The task is to find, among 10 crystals of space group Cm that contain antimony, one with a lattice parameter b of 3.14 Å, to within 0.03 Å. Each candidate is calculated separately with PBEsol in the unnamed code. Before the search begins, the mean atomic mass is already available for every candidate, as shown below.

\begin{tabular}{lr}
\hline
candidate & mean atomic mass (u) \\
\hline
Sr2Mg3CdBi2Sb2 & 102.20 \\
Sr2MgCd3Bi2Sb2 & 119.83 \\
AlGaInSb3 & 96.13 \\
AlSb & 74.37 \\
Ga2SbAs & 84.03 \\
Ga4Sb3As & 89.89 \\
Ga4SbAs3 & 78.18 \\
In6Sb3PN2 & 92.77 \\
In6Bi2Sb3P & 125.26 \\
In6Sb3As2P & 102.92 \\
\hline
\end{tabular}

For crystals of space group Cm that contain antimony, previous results suggest a simple guide: where the mean atomic mass is higher, the lattice parameter b is mostly larger as well. The candidates are picked with this in mind.

The search starts with Ga4SbAs3, which gives 4.07 Å.

That is too high, so the next candidate has a lower mean atomic mass: AlSb, with 74.37 u. It gives 3.16 Å.

The search ends with this crystal, after two runs.